At which biaxial strain in the (001) plane does the band gap of Ge4TeSe2S (Pm) reach 0.868 eV, within 0.010 eV? Calculations with r2SCAN in VASP answer this. The structures were relaxed with rev-vdW-DF2 before these calculations. Results can be obtained at -2, -1, 0, +1 and +2 % only.

A first calculation at +2 % yields 0.898 eV. The first run used a setting at one end of the range. Its value was too high. Only settings on one side remain. The next run uses +1 %. It gives 0.867 eV. This is within the tolerance. The search ends. Interpolation between the runs puts exactly 0.868 eV at about +1.03 %.